### Search over biaxial strain in the (0001) plane for a target in-plane stress in MoTeSe (P-6m2)

We have been determining, by calculation with rev-vdW-DF2 in Quantum ESPRESSO, which biaxial strain in the (0001) plane gives MoTeSe (P-6m2) an in-plane stress of −3.52 GPa to within 0.40 GPa. The set of settings we were able to run comprises -2, -1, +1 and +2 % and nothing else.

The first run, at +2 %, gave 3.36 GPa. The value obtained so far was too high, and since more stretching needs more tensile stress, the search moved to −1 %, which gave −1.82 GPa. The last two runs, joined by a straight line, point to about −2.0 %. At −2 %, the nearest setting we could use, the calculation gave −3.80 GPa. The result matches the target of −3.52 GPa within the tolerance, and with three runs made the search was finished.